For LiNiSO (R3m), the question is what pressure gives a mean nearest-neighbour distance of 2.037 Å, within 0.003 Å. Runs at different settings were calculated in Quantum ESPRESSO with PBEsol. No settings other than 0, 4, 8 and 16 GPa can be used in the calculations.

At 0 GPa, the first calculation gives 2.054 Å. At this stage the value is too high. Since pressure usually brings the atoms closer together, the search moved to 4 GPa, and the calculation there gave 2.036 Å. This result is close enough to the target of 2.037 Å, and the search stops after two runs. Interpolation between the runs gives about 3.78 GPa as the setting for exactly 2.037 Å.